### Matching a required effective hole mass within crystals that contain tellurium

The search covers 16 crystals that contain tellurium. Effective hole mass is calculated successively with r2SCAN in VASP until a value within 0.020 mₑ of 0.300 mₑ is found. The table lists the minimum direct gap of every candidate, taken from earlier calculations.

```
candidate              minimum direct gap (eV)
Cd5Te3Se2 (R3m)                          0.662
Ge4Te3Se (Cm)                            0.502
MgCd4Te4S (Cm)                           1.345
Na2Te (antifluorite)                     2.696
ZnCd6Te6Se (Cm)                          1.108
Cd5Te4Se (I-4m2)                         1.045
Mg3TeSe2 (P6_3mc)                        2.364
Li2CdGeTe4 (I-42m)                       1.149
MgZn2Cd2Te5 (R3m)                        1.289
ZrRuTe (half-Heusler)                    1.440
Cd4Te3Se (I-42m)                         1.065
Cd2PbTe2Se (Imm2)                        1.423
PbTe (rock salt)                         1.089
AlCuTe2 (I-42d)                          1.666
Zn2Cd4Te5Se (Pmm2)                       1.139
Zn2CdHg3Te6 (Cm)                         0.419
```

Earlier results for crystals that contain tellurium show that those with a larger minimum direct gap mostly have a larger effective hole mass. This guides the choice of candidates.

The first candidate is ZrRuTe. Its effective hole mass is 0.702 mₑ. Since the value is above the target, Ge4Te3Se is chosen for its smaller minimum direct gap (0.502 eV). Result: 0.154 mₑ. A straight line through the last two results puts the target at a minimum direct gap of about 0.752 eV. Of the candidates left, Cd5Te3Se2 comes nearest, at 0.662 eV, and it gives 0.224 mₑ. Linear estimate from the last two results: minimum direct gap ≈ 0.836 eV. Nearest remaining candidate: Cd5Te4Se (1.045 eV), result 0.219 mₑ. With Cd5Te4Se, the search moved away from the target, showing that minimum direct gap is not all that counts. Since the value is below the target, MgZn2Cd2Te5 is chosen for its larger minimum direct gap (1.289 eV). Result: 0.304 mₑ. The result matches 0.300 mₑ, so this crystal is the one sought. The search ends after five runs.